## Dependence of the density of states near the Fermi level of NbAs2 (C2/m) on thickness of a film with (100) faces

Calculations with PBEsol, performed in CP2K 2026.2, were used to establish at which thickness of a film with (100) faces the density of states near the Fermi level of NbAs2 (C2/m) came to 0.387 states/eV per atom within a tolerance of 0.020 states/eV per atom. The calculations used structures that had previously been relaxed with LDA. The calculations were restricted to 4, 8.1, 12.1 and 16.2 Å, and no other settings were available.

The initial setting was 12.1 Å, for which 0.456 states/eV per atom was obtained.

This was higher than the target. A single result did not show in which direction to move, so the calculation was repeated at 4 Å, which gave 0.704 states/eV per atom.

The last step had gone in the wrong direction, so the next run was made on the other side, at 16.2 Å. It gave 0.380 states/eV per atom.

This value satisfied the tolerance set for the target, and the search finished after three runs in total.